# A screen of point defects in crystals that contain nitrogen for a chosen defect formation energy

Which of 11 point defects in crystals that contain nitrogen has a defect formation energy of 2.6 eV, within 0.2 eV? We calculate the defect formation energy with PET-OMAD-S in UPET, one candidate at a time. From earlier calculations, the outward shift of the neighbours of each candidate is known:

```
candidate  crystal structure                                               defect  mean outward shift of neighbours (Å)
HfTiCN                   R3m                         Hf vacancy, cell of 27 atoms                                 0.075
HfTi4N4                 I4/m                         Ti vacancy, cell of 35 atoms                                 0.052
Hf4Al2CN               P-3m1                    C-on-N antisite, cell of 32 atoms                                 0.002
Ti3CN2                 P-3m1   Ti vacancy (next to 3 C and 3 N), cell of 23 atoms                                 0.054
Si2GeN4                 Imma  N vacancy (next to 2 Ge and 2 Si), cell of 27 atoms                                 0.003
Zr3CN2                I4/mmm   Zr vacancy (next to 4 C and 2 N), cell of 29 atoms                                 0.074
ZrTi2N3               I4/mmm                  Ti-on-Zr antisite, cell of 30 atoms                                −0.059
Ta2Nb3N5               P-6m2            N vacancy (site 3 of 3), cell of 39 atoms                                 0.006
Zr2Hf2N3                 R3m           N vacancy (next to 6 Zr), cell of 27 atoms                                 0.046
Hf3TiN4               I4/mmm                         Ti vacancy, cell of 31 atoms                                 0.086
Zr3TiN4                Pm-3m                         Zr vacancy, cell of 31 atoms                                 0.038
```

For point defects in crystals that contain nitrogen, a larger outward shift of the neighbours mostly means a higher defect formation energy. We use this to choose the next candidate. For the Ti vacancy in Ti3CN2, the first candidate, the defect formation energy is 5.9 eV. Above the target. Next candidate: the C-on-N antisite in Hf4Al2CN, with a smaller outward shift of the neighbours of 0.002 Å. Result: 1.5 eV. A straight line through the last two results reaches the target at an outward shift of the neighbours near 0.015 Å. The closest candidate still left is the N vacancy in Ta2Nb3N5 (0.006 Å), which gives 3.7 eV. Too high. We move to a smaller outward shift of the neighbours and pick the N vacancy in Si2GeN4, whose outward shift of the neighbours is 0.003 Å. This gives 3.3 eV. Result: no match. By the search rule and the data so far, the outward shift of the neighbours should lie between 0.002 Å and 0.003 Å. The remaining candidates all fall outside this range. Closest result: the N vacancy in Si2GeN4, with 3.3 eV.